# Which of the crystals that contain zinc has the wanted band gap

Among 13 crystals that contain zinc, which has a band gap of 2.56 eV? We accept a deviation of 0.20 eV. The band gap comes from HSE06 calculations in VASP, one candidate at a time. Before these calculations, each structure was relaxed with PBE. The mean atomic mass is already known for each candidate.

| candidate | mean atomic mass (u) |
|---|---|
| Zn6Al3GaO12 (Pm) | 33.4 |
| ZnIn2Se4 (I-42m) | 87.3 |
| MgZnCd6Se5S3 (Cm) | 78.4 |
| Mg4ZnO5 (R-3m) | 24.3 |
| ZnSnN2 (R3m) | 53.0 |
| ZnCdSn2Sb4 (Aem2) | 112.8 |
| MgZnCdTe3 (P3m1) | 97.5 |
| Zn3CdO4 (P3m1) | 46.6 |
| Zn3Te2Se (P3m1) | 88.4 |
| ZnCd3Se2S2 (P3m1) | 78.1 |
| HfZnCdGeO6 (R3) | 52.5 |
| Mg3ZnS4 (P-43m) | 33.3 |
| Zn3Cd3Se2S4 (P3m1) | 68.3 |

Earlier results on crystals that contain zinc show mean atomic mass and band gap moving in opposite directions in most cases. So a higher mean atomic mass points to a smaller band gap.

We start with ZnSnN2, which gives 0.00 eV.

That is too low. So we take a crystal with a lower mean atomic mass: Mg4ZnO5, at 24.3 u. It gives 5.07 eV.

The last two results, joined by a straight line, point to a mean atomic mass of about 38.5 u. Nearest among the remaining crystals is Zn6Al3GaO12, with 33.4 u. Its result is 3.17 eV.

The result exceeds the target, so a higher mean atomic mass is needed. Zn3CdO4 has 46.6 u and gives 1.64 eV.

The search ends without a match. By the results so far and the search rule, the wanted crystal should have a mean atomic mass between 33.4 u and 46.6 u. No untried candidate lies in that range. The closest result was Zn6Al3GaO12's, at 3.17 eV.